Screening crystals that contain nitrogen for a chosen band gap

Among 9 crystals that contain nitrogen, I searched for one with a band gap within 0.1 eV of 0.7 eV, calculating the candidates one at a time with rev-vdW-DF2 in CP2K.

I already had the mean atomic mass for each candidate, as given below.

\begin{tabular}{lr}
\hline
candidate & mean atomic mass (u) \\
\hline
WN (wurtzite) & 98.9 \\
HfGe5N8 (R-3m) & 46.7 \\
NbN (I4\_1md) & 53.5 \\
GaIn2N3 (Imm2) & 56.9 \\
AlB2N3 (Amm2) & 15.1 \\
SrCN2 (R-3m) & 31.9 \\
AlBPN (P-6m2) & 20.7 \\
GaAl3N4 (Pm) & 25.8 \\
Al3InSb3N (R3m) & 71.9 \\
\hline
\end{tabular}

For crystals that contain nitrogen, earlier results indicate that a higher mean atomic mass mostly goes with a smaller value of band gap, and I chose the candidates with this in mind.

1. My first calculation was for WN. The result is 0.0 eV.
2. That is too low, so I turned next to a crystal with a lower mean atomic mass: Al3InSb3N, whose mean atomic mass is 71.9 u. It gives 0.0 eV.
3. Since the result is too low, the next candidate has a lower mean atomic mass. I chose GaIn2N3 (56.9 u), which gives 0.0 eV.
4. The result lies below the target, so the next candidate was HfGe5N8, with a lower mean atomic mass of 46.7 u. Its result is 0.7 eV.

So this is the crystal that the search was meant to find, reached after four runs.